This search goes through 13 films that contain zirconium looking for an electron affinity of 6.234 eV (tolerance 0.100 eV). Each candidate is calculated on its own, using PBEsol in the unnamed plane-wave code.

Earlier calculations give the band gap for all candidates, collected in this table.

| candidate | crystal structure | film | band gap (eV) |
|---|---|---|---|
| ZrSeO(001) | P2_13 | 11.6 Å | 1.43 |
| ZrGeO4(010) | Cmmm | 10.0 Å | 0.72 |
| ScZrTaO6(100) | P4_2nm | 9.6 Å | 3.56 |
| Zr5Ti5Se2O18(100) | – | 10 Å, Se at the surface | 2.12 |
| Zr2Ge4SO11(10-11) | – | 12 Å, S at the surface | 2.48 |
| Sr2ZrHfO6(100) | I4/m | 8.6 Å | 3.68 |
| ZrTiO4(100) | Pmn2_1 | 7.8 Å | 3.86 |
| Zr5S2O8(101) | – | 15 Å, S at the surface | 2.13 |
| ZrGe2O6(11-20) | P-31m | 9.8 Å | 3.54 |
| ZrSO(101) | P4/nmm | 9.3 Å | 1.26 |
| Zr3S2O4(100) | – | 8 Å, S at the surface | 1.32 |
| ZrS2(001) | P2_1/c | 9.3 Å | 1.02 |
| ZrZnN2(11-20) | P3m1 | 6.5 Å | 2.14 |

Earlier work on films that contain zirconium suggests a rule of thumb: where the band gap is larger, the electron affinity is mostly smaller. We follow it here. We started with Zr5Ti5Se2O18(100). Its electron affinity comes out at 4.803 eV. That falls short. Trying a smaller band gap with ZrS2(001) (1.02 eV) gives 4.351 eV. That went the wrong way for ZrS2(001). Band gap clearly isn't the whole story, but the search goes on. A smaller band gap is sought because the last value is too low. The candidate ZrGeO4(010) (0.72 eV) is taken and gives 6.244 eV. That matches 6.234 eV within the tolerance, so this is our crystal.